## Crystals that contain arsenic screened by minimum direct gap

Which of 8 crystals that contain arsenic has a minimum direct gap of 2.18 eV, within 0.07 eV? The minimum direct gap is calculated with HSE06 in PySCF, one candidate at a time. Relaxation of the structures was done earlier, using r2SCAN. The candidates and their known mean atomic masses are as follows.

```json
[
  {"candidate": "Al4SbAs2P", "structure": "I-4", "mean atomic mass (u)": 51.3},
  {"candidate": "In4SbAsP2", "structure": "Pmm2", "mean atomic mass (u)": 89.7},
  {"candidate": "InCdAsS", "structure": "R3m", "mean atomic mass (u)": 83.6},
  {"candidate": "In2AsP", "structure": "P3m1", "mean atomic mass (u)": 83.9},
  {"candidate": "Al4As3P", "structure": "Amm2", "mean atomic mass (u)": 45.5},
  {"candidate": "GaAs", "structure": "zinc blende", "mean atomic mass (u)": 72.3},
  {"candidate": "InAs", "structure": "zinc blende", "mean atomic mass (u)": 94.9},
  {"candidate": "Al2AsP", "structure": "Pmn2_1", "mean atomic mass (u)": 40.0}
]
```

Previous results for crystals that contain arsenic suggest a link: a higher mean atomic mass mostly comes with a smaller minimum direct gap. The choice of candidates follows this. The first candidate is In2AsP. Its minimum direct gap comes out as 0.61 eV. Too low. The search moves to a lower mean atomic mass and takes Al2AsP (40.0 u). Its result is 2.15 eV. The result meets the target value 2.18 eV. This crystal is the one sought, found after two runs.